Among 15 crystals that contain nitrogen, one is sought whose band gap equals 0.695 eV to within 0.100 eV. Candidates are calculated in turn with PBE+D3, using GPAW 26.7.0. These calculations start from structures that had been relaxed with PBE.

The mean atomic mass is already known for each candidate and is listed below:

```
candidate	mean atomic mass (u)
AlGa2As2N (P3m1)	55
AlIn3N4 (Pm)	53
Si3N4 (Fd-3m)	20
Al2Ga3InN6 (P3m1)	38
SiGeSn2C2N8 (Pm)	34
GaInAsN (P3m1)	68
Si2GeSn2CN8 (Pm)	35
GeSn2C3N8 (Pm)	33
Si2N2O (Cmc2_1)	20
Al2InP2N (I-4m2)	41
Ba3BiN (P6_3/mmc)	127
AlGaIn2N4 (P3m1)	48
AlGa2As2N (Imm2)	55
SiGeN2O (P2_1)	29
Ge2N2O (Cmc2_1)	38
```

Earlier results for crystals that contain nitrogen show that those with a higher mean atomic mass mostly have a smaller band gap. This guides the choice of candidates.

The search begins with AlGa2As2N (Imm2). Its band gap is calculated to be 0.000 eV.

The value lies below the target. The search therefore turns to Al2InP2N, whose mean atomic mass of 41 u is lower, and obtains 0.268 eV.

This is too low, so a crystal with a lower mean atomic mass is taken next: GeSn2C3N8, whose mean atomic mass is 33 u. It gives 0.679 eV.

Its value lies within the tolerance, and this crystal is accordingly the one that was sought. The search required three runs.